The question was which of 12 films that contain nickel reaches a density of states near the Fermi level of 0.301 states/eV per atom within 0.050 states/eV per atom, and we answered it by calculating one candidate at a time with LDA in VASP.

Earlier calculations provide the mean nearest-neighbour distance for the candidates, as summarised in the table.

```
candidate	crystal structure	film	mean nearest-neighbour distance (Å)
Ni4Si3Ge(100)	–	10 Å, Ge at the surface	2.2692
Co3NiSi2(010)	P2_1/m	3.7 Å	2.2733
CdNiPt2(010)	C2/m	5.5 Å	2.5386
LaNiBN(100)	P4/nmm	3.7 Å	1.8123
Al3NiPd(11-20)	P3m1	8.1 Å	2.4258
Co2NiSi6(110)	Immm	12.2 Å	2.2719
NiSi(100)	Pnma	7.6 Å	2.2465
NiPtSi2(100)	Pmn2_1	3.5 Å	2.3392
Cd3NiO4(110)	–	14 Å, Ni at the surface	2.0361
NiCu(10-10)	R-3m	5.6 Å	2.3818
AlNi2Cu(101)	–	8 Å, Al at the surface	2.4286
MnNi2Sb(110)	Heusler	8.3 Å	2.4607
```

Among films that contain nickel, a larger mean nearest-neighbour distance has mostly gone with a higher density of states near the Fermi level in earlier results, and this guides which candidate to try.

1. The first candidate is NiPtSi2(100), whose density of states near the Fermi level comes out as 0.733 states/eV per atom.
2. Since the result is too high, we chose Ni4Si3Ge(100), whose mean nearest-neighbour distance is smaller at 2.2692 Å, and obtained 0.415 states/eV per atom.
3. Joining the last two results by a straight line suggests a mean nearest-neighbour distance of roughly 2.2441 Å. The closest remaining candidate is NiSi(100), at 2.2465 Å, which yields 0.556 states/eV per atom.
4. With NiSi(100) the value moved the wrong way, so the mean nearest-neighbour distance is not the only factor at work, and we carried on with the remaining candidates. Since the result is too high, we chose Cd3NiO4(110), whose mean nearest-neighbour distance is smaller at 2.0361 Å, and obtained 0.340 states/eV per atom.

This is within the tolerance, so the crystal sought has been found after four runs.